## A search among crystals that contain oxygen for a given density

The question here is which of 11 crystals that contain oxygen has a density of 4.5 g/cm³, within 0.1 g/cm³. The density is calculated one candidate at a time with rigid-ion Morse in LAMMPS.

The mean atomic mass of each candidate is already known and is listed in the following table.

| candidate | mean atomic mass (u) |
|---|---|
| GeSn3O8 (I-42m) | 46 |
| Zn4SiSnO8 (I-4) | 38 |
| Mg4SiSnO8 (P2/m) | 27 |
| ZrO2 (C2/m) | 41 |
| BaCaSn2O6 (P4mm) | 51 |
| Ba2SrO3 (P-3m1) | 68 |
| BaSc2SnO6 (P4/mmm) | 44 |
| Ba2ZrTiO6 (Pmm2) | 51 |
| SiGeO4 (C2) | 27 |
| ScAl3O6 (R3) | 22 |
| ZnGeO3 (Ibam) | 37 |

Earlier results for crystals that contain oxygen show that those with a higher mean atomic mass mostly have a higher density. This guides the choice of the next candidate.

The search begins with BaSc2SnO6. Its calculated density is 5.5 g/cm³. To bring the value down, we go to a lower mean atomic mass. The candidate ZnGeO3, at 37 u, gives 4.4 g/cm³. The search is complete after two runs, with this crystal as the result.